**Finding the pressure that gives MoS2 (P6_3/mmc) a chosen band gap**

The goal is to find the pressure that gives MoS2 (P6_3/mmc) a band gap of 0.48 eV, within 0.01 eV. Calculations with PBEsol in the unnamed plane-wave code are used for this. We were limited to runs at -2, -1, 0, 0.3, 0.7, 1.5, 3, 5, 7.5 and 10 GPa.

I started at 0 GPa. This gives 0.52 eV. This is too high. One result is not enough to tell which way to change the setting. I therefore tried 5 GPa, which gives 0.26 eV. A linear estimate from the last two runs puts the target near 0.77 GPa. The closest setting I can use is 0.7 GPa. The result there is 0.48 eV. The target of 0.48 eV is met within the tolerance. The search took three runs.